Screening crystals of three elements for a specified volume per atom

The volume per atom of 9 crystals of three elements is calculated one candidate at a time, with PBEsol in GPAW, until one reaches 14.2 Å³ within 0.3 Å³.

The mean atomic mass of each candidate is already known:

| candidate | structure | mean atomic mass (u) |
|---|---|---|
| Si3Sb4O12 | I-43d | 40 |
| Si4GeC5 | P3m1 | 25 |
| Ag2SnTe3 | Imm2 | 120 |
| KAl9Co2 | P6/mmm | 33 |
| AlGaAg | R-3m | 68 |
| Cu2AuSn | F-43m | 111 |
| MoSiC2 | P6_3mc | 37 |
| ScNbSi4 | F222 | 42 |
| NbCrC | P3m1 | 52 |

For crystals of three elements, earlier results link a higher mean atomic mass to a larger volume per atom in most cases. The choice follows this rule.

1. The search starts with ScNbSi4, which gives 15.1 Å³.
2. The value lies above the target, so MoSiC2 is chosen for its lower mean atomic mass, 37 u. It yields 11.5 Å³.
3. The result lies below the target, so Si3Sb4O12 is tried next, as its mean atomic mass is higher (40 u). It gives 14.2 Å³.

That is close enough to the target, and this crystal is the one looked for.